## Finding the strain along [001] under uniaxial stress that gives Ca3SbN (Pm-3m) a specified volume per atom

This problem asks for the strain along [001] under uniaxial stress that brings the volume per atom of Ca3SbN (Pm-3m) to 23.434 Å³, within 0.030 Å³. Each run is a PBE calculation in VASP. A run may be performed at each of the settings 0, +1.2, +2.4 and +3.6 %, but at no other setting.

The initial calculation at 0 % yields 23.082 Å³. The result so far is too low, and since stretching a crystal usually gives it more volume, the setting +2.4 % is the appropriate next step. It gives 23.451 Å³. This lies within the tolerance of the target value, and no further runs are needed.